### Adjustment of biaxial strain in its plane for a prescribed mean nearest-neighbour distance of TiTeS (single layer)

For TiTeS (single layer), the biaxial strain in its plane is to be found at which the mean nearest-neighbour distance equals 2.548 Å to within 0.001 Å. The question is answered by calculations with RPBE, using GPAW. No settings other than -2, -1, 0, +1 and +2 % were considered in the calculations.

The search is started at +2 %, where 2.576 Å is obtained. The next run used 0 %, which gave 2.561 Å. This setting was chosen on the side indicated by physics, since stretching a crystal usually moves its atoms apart and the preceding value was too high.

By a linear estimate from the last two runs, the target lies at about -1.7 %. The run is made at the nearest available setting, -2 %, and gives 2.548 Å. This value lies within the tolerance, so the search was concluded after three runs.

The runs are summarized in the following table in the order in which they were made.

```
strain (%)  mean nearest-neighbour distance (Å)
2                                         2.576
0                                         2.561
-2                                        2.548
```